Notes on biaxial strain in the (001) plane and the target volume per atom of Zn3CdSO3 (Pm)

Goal for Zn3CdSO3 (Pm): find the biaxial strain in the (001) plane that gives a volume per atom of 14.95 Å³, to within 0.02 Å³. Runs are done in GPAW at the PBEsol level. We can set up runs at -0.75, 0, +0.75 and +1.5 % and at no other setting.

Run 1, at 0 %, yields 14.74 Å³.
So far the value is too low. Known from physics: stretching a crystal usually gives it more volume. Next run uses +0.75 % and gives 14.85 Å³.
Straight-line estimate: +1.43 %. The run at +1.5 %, nearest to it, yields 14.95 Å³.
This meets the target of 14.95 Å³. Search ends.